### Looking through crystals that contain zinc for the longitudinal speed of sound we are after

The goal is a longitudinal speed of sound of 3.14 km/s, within 0.08 km/s. The candidates are 10 crystals that contain zinc. We compute them one by one using PET-OMat-S in UPET.

Before any run, we have the mean atomic mass of each candidate. It is listed below.

```
candidate,structure,mean atomic mass (u)
Zn3Ni3Ge2,Pm,65
ZnAg2Au,Pmm2,120
ZnCd2Hg3Te3S3,Cm,114
ZnCdO2,R3m,52
MgZnCd2Se4,I-4,79
ZnCdW2O8,P2,56
Zn2Ni3O5,R-3m,39
ZnCd5Se4S2,P3m1,84
ZnSiH6,Imma,12
Zn4Ni,Im-3m,64
```

Among crystals that contain zinc, earlier results link the two properties. A higher mean atomic mass mostly comes with a lower longitudinal speed of sound. That guides the next choice. Take ZnCd5Se4S2 first. It gives 3.77 km/s. That is too high. So we want a crystal whose mean atomic mass is higher. We take ZnCd2Hg3Te3S3, with a mean atomic mass of 114 u. It gives 3.12 km/s. That is close enough to the target. This crystal is the one, and it took two runs to find.